Selecting from crystals of space group P6_3/mmc by maximum zone-centre phonon frequency without LO shift

Among 15 crystals of space group P6_3/mmc, one with a maximum zone-centre phonon frequency without LO shift of 470.34 cm⁻¹ (tolerance 20.00 cm⁻¹) is sought. Candidates are calculated one after the other with PBE in GPAW 26.7.0. The table below gives the mean nearest-neighbour distance of the candidates, as obtained in earlier calculations.

| candidate | mean nearest-neighbour distance (Å) |
|---|---|
| In | 3.3716 |
| TaC | 2.1454 |
| AlInS3 | 2.4425 |
| NaLiS2 | 2.4510 |
| LiMgSn | 2.9521 |
| Nb2BP | 2.3591 |
| CsMgCl3 | 2.7600 |
| VC | 2.0000 |
| BaAl2P2 | 2.6282 |
| SrReH9 | 1.7778 |
| NbC | 2.1393 |
| RbCl | 3.2660 |
| Rh | 2.7160 |
| Pd | 2.7781 |
| Co | 2.4868 |

Among crystals of space group P6_3/mmc, a larger mean nearest-neighbour distance has mostly gone together with a lower maximum zone-centre phonon frequency without LO shift in earlier results. The search uses this as a guide. For CsMgCl3, the first crystal calculated, the result is 362.44 cm⁻¹. Since the value is too low, the next candidate is BaAl2P2, with a smaller mean nearest-neighbour distance of 2.6282 Å. Its result is 409.28 cm⁻¹. Following a straight line through the last two results, the target should lie near a mean nearest-neighbour distance of 2.4564 Å. The closest remaining candidate, NaLiS2 at 2.4510 Å, gives 471.47 cm⁻¹. It matches the target of 470.34 cm⁻¹ within the tolerance, and the search stops after three runs.